For IrRe3 (I4/mmm), the question is which biaxial strain in the (001) plane yields an in-plane stress of 7.075 GPa within 1.000 GPa. Calculations with PBEsol, carried out in VASP, provide the answer. It should be kept in mind that the calculations were restricted to -2, -1, +1 and +2 %.

The first run, at +2 %, gives 12.045 GPa.

The current value is too high, and the physics offers a clear guide here: more stretching needs more tensile stress. Following this, the search turns to +1 %, where the value is 6.521 GPa.

The value falls within the tolerance, and the search stops here, having used two runs.

Between the calculated points, exactly 7.075 GPa corresponds to roughly +1.10 %.